We are looking for a crystal among 15 crystals that contain indium whose elastic constant C33 is 69.2 GPa to within 8.0 GPa. The elastic constant C33 is calculated for one candidate after another, using MACE-MPA-0 in MACE 0.3.16.

Earlier calculations already give the formation energy of each candidate, as listed in the following table.

| candidate | structure | formation energy (eV/atom) |
|---|---|---|
| In2AgAuO4 | P-6m2 | -1.15 |
| GaIn6P7 | R3m | -0.24 |
| InCuPd | P3m1 | -0.22 |
| InSiPb | P6_3/mmc | 0.36 |
| AlGaIn2O6 | P-6m2 | -2.15 |
| Y2AlInO6 | R3 | -2.98 |
| Ti4AlInP2 | P-6m2 | -0.69 |
| ScInN2 | P-4m2 | -0.79 |
| GaInCu2Pd2 | P-6m2 | -0.29 |
| Ga4InAs5 | R3m | -0.31 |
| Sc2AlInS6 | R3 | -1.30 |
| La2GaInNi8 | P-6m2 | -0.33 |
| In4SbAsP2 | P-4m2 | -0.19 |
| CsHf2InO6 | P4/mmm | -2.58 |
| GaIn4Sb3As2 | R3m | -0.16 |

Among crystals that contain indium, earlier results show that the elastic constant C33 is mostly lower when the formation energy is higher. This guided which candidate we tried.

We start with Ga4InAs5. Its elastic constant C33 is 115.2 GPa. The result is above the target. Following the rule of thumb, we turn to a higher formation energy and try InSiPb (0.36 eV/atom), which gives 67.6 GPa. With this result the crystal meets the requirement, and the search stops.